## Target minimum direct gap for InPO4 (Pnma): search over the strain along [010] under uniaxial stress

The aim is to find the strain along [010] under uniaxial stress at which InPO4 (Pnma) has a minimum direct gap of 3.811 eV, to within 0.010 eV. Calculations use SCAN in VASP. The crystal structures were relaxed beforehand with r2SCAN. The available settings are -2.4, -1.2, 0, +1.2 and +2.4 %. No other settings can be run.

The search begins at 0 %, which gives 3.745 eV. The value is too low, and the direction is not yet known. A run at +1.2 % gives 3.671 eV. Drawing a straight line through the last two results gives about -1.1 %. At -1.2 %, the nearest setting, the result is 3.813 eV. At -1.2 %, the result of 3.813 eV lies within tolerance of the target. The search ends here.